Problem: find the share of Te replaced by S for which the density of GeTe (R3m) is 4.60 g/cm³, within 0.07 g/cm³. Method: calculations with PBE, carried out in VASP. Keep in mind that the crystal can be computed at 0, 25, 50, 75 and 100 % only.

Starting at 50 %, we obtain 4.73 g/cm³.

The first result exceeds the target. A second point is needed to see the direction, so we calculate at 25 % and get 5.44 g/cm³.

The direction was wrong, so we go to the other side and run at 100 %. The result is 4.15 g/cm³.

A linear estimate based on the last two runs gives about 74 %. Running at the nearest setting, 75 %, yields 4.36 g/cm³.

Since 50 % and 75 % are neighbouring settings whose results enclose the target of 4.60 g/cm³, and neither result falls within the tolerance, no available setting meets the target. We report 50 %, which comes closest with 4.73 g/cm³. A straight line between the two results puts the target at about 59 %.